## A search for elastic constant C13 among crystals that contain barium

Among 11 crystals that contain barium, which one reaches an elastic constant C13 of 72.13 GPa, within 4.00 GPa? Calculations with SevenNet-0 in SevenNet go through them one at a time. Earlier calculations already give the formation energy of each candidate:

| candidate | structure | formation energy (eV/atom) |
|---|---|---|
| BaCaScNbO6 | R3 | −3.09 |
| Ba2TiRuO6 | P4/mmm | −2.46 |
| BaPbH6 | R-3m | 0.02 |
| BaPbS2 | R-3m | −1.34 |
| Ba2Pt3O8 | R-3m | −1.25 |
| Ba2Sn3PbO9 | P4/mmm | −1.95 |
| Ba2MgS3 | P-6 | −1.63 |
| BaNaTa2O6 | P4/mmm | −2.80 |
| Ba2Nb3PbO9 | P4/mmm | −2.53 |
| BaAl2AuGe | I4mm | −0.58 |
| BaSnO2 | R3m | −1.84 |

Among crystals that contain barium, a higher formation energy has mostly gone with a lower elastic constant C13 in earlier results. That is used here to pick candidates. First up is BaCaScNbO6, which gives 79.46 GPa. The result is above the target. Moving to a higher formation energy, we try BaNaTa2O6 (−2.80 eV/atom), which gives 96.03 GPa. The result for BaNaTa2O6 moved away from the target, against the rule of thumb, so formation energy is not all that counts. The search goes on. To bring the value down, the next candidate is Ba2Sn3PbO9, with a higher formation energy of −1.95 eV/atom. It gives 83.42 GPa. A straight line through the last two results puts the target at a formation energy of about −1.19 eV/atom. Of the crystals left, Ba2Pt3O8 comes nearest, at −1.25 eV/atom, and gives 71.00 GPa. This crystal meets the target, so the search is done.